Which biaxial strain in the (0001) plane gives AlGa2InSb4 (R3m) a strain normal to the plane of 0.78 %, within 0.10 %? Runs with r2SCAN in VASP settle it. No setting other than -3, -1.5, +1.5 and +3 % can be run.

We start at -3 % and obtain 1.55 %. The current result is too high. Because a crystal that is stretched in a plane usually gets thinner across it, the step goes to -1.5 %. It gives 0.76 %. That meets the target 0.78 % within the tolerance. Search complete after two runs.